The task is to find the biaxial strain in the (001) plane at which the in-plane stress of Pb3Te2S (I4/mmm) reaches 0.99 GPa, within 0.20 GPa. We answer this with r2SCAN calculations in VASP 6.6.1. Runs can only be done at the following settings: -1.6, -0.8, +0.8 and +1.6 %.

The first run, at -1.6 %, gives -2.16 GPa. The result so far is too low. Since more stretching needs more tensile stress, the next run uses -0.8 %, which gives -1.03 GPa.

Drawing a straight line through the last two results, the target lies near +0.63 %. The nearest available setting, +0.8 %, gives 0.93 GPa. This is within the tolerance of the target, so the search stops here.